Selecting from crystals that contain thallium by electronic permittivity

Among 15 crystals that contain thallium, we seek one whose electronic permittivity is 2.596, to within 0.200. Runs in VASP with PBE give the electronic permittivity candidate by candidate.

Each candidate already has a calculated minimum direct gap. The values are these:

```
candidate     structure  minimum direct gap (eV)
NbTl3Se4          I-43m                     2.11
TlI         zinc blende                     2.83
Tl2BrCl          P4/mmm                     2.06
CsTlI2            P-3m1                     3.03
CsTlBr2           P-3m1                     3.28
HfTl2As2S6          P-3                     1.92
Tl3BrCl2          P-6m2                     2.21
CsTlHBr            P4mm                     1.82
CsTlBrF            P4mm                     2.78
SrLaTlWO6         F-43m                     2.49
TlF         zinc blende                     3.18
CsTlIBr          P4/mmm                     2.84
CsTlCl2           P-3m1                     3.65
GaTlF4            I-4m2                     4.60
KTlCl2            P-3m1                     3.70
```

For crystals that contain thallium, earlier results link a larger minimum direct gap to a lower electronic permittivity in most cases. The search uses this to pick candidates.

We start with CsTlI2. Its electronic permittivity comes out as 3.676. Since the value is too high, we choose CsTlCl2, whose minimum direct gap is larger at 3.65 eV. Its result is 3.023. That is too high, so the next candidate has a larger minimum direct gap: KTlCl2, at 3.70 eV. It gives 3.039. The result for KTlCl2 breaks the expected trend and moves away from the target, so more than the minimum direct gap counts. Since the value is too high, we choose GaTlF4, whose minimum direct gap is larger at 4.60 eV. Its result is 2.474. The result matches the target of 2.596 within the tolerance. This is the crystal the search looks for.